### Finding the shear strain ε_xy that gives BN (zinc blende) the required band gap

We want the shear strain ε_xy at which BN (zinc blende) has a band gap of 4.20 eV, to within 0.01 eV. The runs below use LDA in the unnamed plane-wave code. For this question, the choice is limited to 0, +0.29, +0.57, +0.86, +1.14, +1.43, +1.71 and +2 %, since those are the only settings at which runs are possible.

The first run, at +0.29 %, gives 4.37 eV. Too high. One run is not enough to know which way to go, so the next run is at +1.14 %. It gives 4.29 eV. Drawing a straight line through the last two results, the target falls at about +2.10 %. The nearest setting we can use is +2 %. It gives 4.16 eV. Fitting a straight line to the last two runs gives about +1.74 %. The nearest available setting, +1.71 %, yields 4.20 eV. This is acceptably close to the target of 4.20 eV, so the search is complete.